For MnFeB8 (P2/m), the strain along [001] under uniaxial stress is sought at which the density comes to 4.56 g/cm³ within 0.01 g/cm³. The runs use PBE in the unnamed plane-wave code. Calculations are available only at the following settings: -3, -2, -1 and 0 %.

At 0 %, the first run yields 4.54 g/cm³.

The value so far is too low. Since stretching a crystal usually lowers its density, the next run uses −1 %, which gives 4.57 g/cm³.

This is within the tolerance, which ends the search after two runs.

Exactly 4.56 g/cm³ would follow at about −0.67 %, by interpolation between the runs.